The question is which of 9 crystals that contain scandium reaches a band gap of 1.775 eV, with a tolerance of 0.100 eV. AM05 calculations in VASP test one candidate at a time. The calculations start from structures already relaxed with PBE. The mean atomic mass of each candidate is already known:

```
candidate      structure  mean atomic mass (u)
ScAlGa4N6             Cm                 36.24
Y3Sc2Al6InN12       P31m                 33.39
CsRbKScH6          F-43m                 30.85
Sc2SiGeO7             Cm                 27.51
ScAlO3               R3c                 23.99
Y3ScAl6In2N12       P31m                 36.30
Sc4GeSnTe8          C222                 99.43
LaY2ScO6              R3                 45.77
Sc5AlN6             P31m                 27.98
```

Among crystals that contain scandium, a higher mean atomic mass mostly goes with a smaller band gap, according to earlier results. The choice of candidate follows this.

The first candidate is Y3Sc2Al6InN12, and its band gap comes out as 2.010 eV.

Too high, so the search moves to a higher mean atomic mass. Y3ScAl6In2N12, at 36.30 u, gives 1.832 eV.

This crystal meets the target within the tolerance, which ends the search.